# Adjusting the biaxial strain in the (001) plane to obtain a chosen volume per atom for K3Sb (Fm-3m)

At which biaxial strain in the (001) plane does the volume per atom of K3Sb (Fm-3m) come to 37.902 Å³, within 0.030 Å³? This is determined here by calculations with rev-vdW-DF2, carried out in CP2K 2026.2. Only the settings -3, -2, -1 and 0 % were available for the runs.

A first calculation at 0 % returns 38.088 Å³.

At this point the result is too high. It is known that stretching a crystal usually gives it more volume. This points the search toward −2 %, where the value is 37.707 Å³.

According to a straight line through the previous two runs, the target lies at about −1.0 %. At −1 %, the setting closest to this, the calculation gives 37.897 Å³.

Since this falls within the tolerance, the search is finished.

The table below lists all runs described above, in the order in which they were made.

```
strain (%),volume per atom (Å³)
0,38.088
-2,37.707
-1,37.897
```